### Matching a wanted minimum direct gap within crystals of three elements

We search 9 crystals of three elements for a minimum direct gap of 1.234 eV, within 0.100 eV, calculating one candidate at a time with optB88-vdW in CP2K 2026.2.

The table lists the formation energy of every candidate, taken from earlier calculations.

```
candidate              formation energy (eV/atom)
Al2SbAs (R3m)                             -0.4216
Au2GeS3 (Cc)                              -0.1520
GaAlN2 (R-3m)                             -0.8031
CaGeCl4 (P4/nmm)                          -1.7031
ScPtSb (half-Heusler)                     -1.1271
Zn3CdTe4 (P3m1)                           -0.4439
Si2Ge3Sn (Imm2)                            0.0619
Al6BiSb5 (P-4m2)                          -0.2404
CsLuS2 (R-3m)                             -2.1002
```

The choice of candidate follows a pattern seen earlier for crystals of three elements. Where the formation energy is higher, the minimum direct gap is mostly smaller.

1. Starting with GaAlN2, we obtain a minimum direct gap of 2.465 eV.
2. To lower the result, we choose Si2Ge3Sn, whose formation energy of 0.0619 eV/atom is higher. The calculation gives 0.190 eV.
3. A straight line through the last two results puts the target at a formation energy of about -0.3350 eV/atom. Of the remaining candidates, Al2SbAs comes nearest, with -0.4216 eV/atom, and it gives 0.449 eV.
4. Too low. The next candidate should have a lower formation energy, so we take Zn3CdTe4 (-0.4439 eV/atom). Its result is 0.666 eV.

No crystal meeting the condition was found in four runs. Taken together with the guiding rule, the results narrow the wanted formation energy to the interval between -0.8031 eV/atom and -0.4439 eV/atom. The untried candidates all lie outside it, so the search ends. The closest value obtained was 0.666 eV, for Zn3CdTe4.